Which pressure gives CoBC (P-6m2) a Fermi velocity of 1.978 ×10⁵ m/s, within 0.005 ×10⁵ m/s? Calculations with PBEsol, carried out in ABINIT 10.8.3, settle this. All calculations start from structures that had been relaxed with PBE. Calculations are available only at 0, 1.5, 3 and 6 GPa.

The initial run is made at 1.5 GPa and gives 1.911 ×10⁵ m/s. The result lies below the target. A single run gives no direction, so the next run is at 3 GPa. This yields 1.934 ×10⁵ m/s. A linear estimate from the last two results points to about 5.9 GPa. The closest setting that can be used is 6 GPa. It yields 1.977 ×10⁵ m/s. This lies within the tolerance of the target, and the search ends.